Finding the thickness of a film with (11-20) faces that sets the surface energy of LuSi2 (P6/mmm)

This search looks for the thickness of a film with (11-20) faces at which the surface energy of LuSi2 (P6/mmm) comes to 0.567 J/m², within 0.008 J/m². Each run uses PBE in GPAW 26.7.0. Only the values 4.1, 6.1, 8.2 and 10.2 Å can be sampled in the calculations.

The search begins at 4.1 Å, which gives 0.886 J/m². Run one used the outermost setting, and the value came out too high. The remaining settings are all on one side. The search moved to 8.2 Å. This run gave 0.569 J/m². This is within the tolerance of the target. The search ends here.